Question: which of these 8 sheets that contain indium reaches an electron affinity of 5.43 eV, within 0.02 eV? We answer it with PBEsol in GPAW 26.7.0, one candidate per run. Structure relaxation was a separate step. It used another method, PBE. We already know the band gap of every candidate from earlier calculations:

| candidate | band gap (eV) |
|---|---|
| In6TeSe3S2 | 1.35 |
| TaInP2Br2 | 0.39 |
| LiInCl4 | 3.39 |
| In3Se2S | 1.41 |
| In2BiSbTe6 | 0.19 |
| In2TeSe | 1.35 |
| InGeSbSe4 | 0.46 |
| InBiS3 | 1.66 |

For sheets that contain indium, earlier results show that a larger band gap mostly goes with a smaller electron affinity. We use this to pick the next candidate. For LiInCl4, the first candidate, the electron affinity is 4.65 eV. Too low. We move to a smaller band gap and choose InBiS3, whose band gap is 1.66 eV. The result is 4.78 eV. The result is too low, so we go to a smaller band gap. The next candidate is TaInP2Br2 (band gap 0.39 eV). We get 5.43 eV. So this crystal is the one we wanted. We stop.